The aim is to find, among 11 crystals that contain strontium, a crystal with an effective electron mass of 0.14 mₑ, to within 0.02 mₑ. Each candidate is calculated in turn with PBEsol in CP2K 2026.2.

I start from the band gaps of the candidates, which earlier calculations provide:

```json
[
  {"candidate": "SrSc2TiO6", "structure": "R32", "band gap (eV)": 2.287},
  {"candidate": "BaSr3Sb2O", "structure": "I4mm", "band gap (eV)": 0.651},
  {"candidate": "Ba2SrTi3O9", "structure": "P3m1", "band gap (eV)": 2.134},
  {"candidate": "SrCaZr2O6", "structure": "Imm2", "band gap (eV)": 3.650},
  {"candidate": "SrTi2PbO6", "structure": "I-42m", "band gap (eV)": 1.730},
  {"candidate": "SrMgO2", "structure": "P4/mmm", "band gap (eV)": 1.753},
  {"candidate": "BaSr2O3", "structure": "Cmcm", "band gap (eV)": 2.602},
  {"candidate": "SrTiO3", "structure": "Amm2", "band gap (eV)": 1.886},
  {"candidate": "Sr5Se4O", "structure": "I4/mmm", "band gap (eV)": 1.813},
  {"candidate": "Sr3AsBr3", "structure": "Pm-3m", "band gap (eV)": 1.331},
  {"candidate": "BaSrTiSnO6", "structure": "F-43m", "band gap (eV)": 2.733}
]
```

For crystals that contain strontium, earlier results show band gap and effective electron mass mostly rising together: a larger band gap usually means a larger effective electron mass. I pick candidates accordingly. Starting with Sr5Se4O, I obtain 0.28 mₑ. That is too high, so I turn to a crystal with a smaller band gap: Sr3AsBr3, at 1.331 eV. It gives 0.36 mₑ. The run for Sr3AsBr3 goes against the tendency. Other factors besides the band gap matter. Since the value is too high, a smaller band gap is looked for. BaSr3Sb2O (0.651 eV) is chosen and gives 0.14 mₑ. The result is close enough to 0.14 mₑ. I take this crystal as the answer.